Search over biaxial strain in the (0001) plane for Si2Ge3 (R-3m). Goal: in-plane stress -5.64 GPa ± 0.50 GPa. Each run uses r2SCAN in VASP. The available settings are limited to -2.4, -1.2, +1.2 and +2.4 %.

Run 1 at +2.4 % yields 4.47 GPa. The result so far is too high, and more stretching needs more tensile stress. This points to -1.2 %, which gives -2.56 GPa.

The last two runs, joined by a straight line, put the target near -2.8 %. The run at -2.4 %, the closest setting available, gives -5.39 GPa. This meets the target of -5.64 GPa within tolerance, so no further runs are needed.

Complete run log, in sequence:

```
strain (%)  in-plane stress (GPa)
2.4                          4.47
-1.2                        -2.56
-2.4                        -5.39
```